How to find the strain along [1-100] under uniaxial stress that gives MoSi2 (P6_222) a wanted density

Using PBEsol in GPAW, we calculate the density of MoSi2 (P6_222) at several settings of the strain along [1-100] under uniaxial stress, looking for the one that gives 6.316 g/cm³ within 0.005 g/cm³. Runs are available at 0, +0.8, +1.6 and +2.4 % and at no other settings.

Our starting point is 0 %, which gives 6.346 g/cm³. It helps to recall that stretching a crystal usually lowers its density. With the value too high, this points us toward +0.8 %, which gives 6.314 g/cm³. That result is close enough to 6.316 g/cm³, and we can stop. Interpolated between the runs, the setting for exactly 6.316 g/cm³ is about +0.750 %.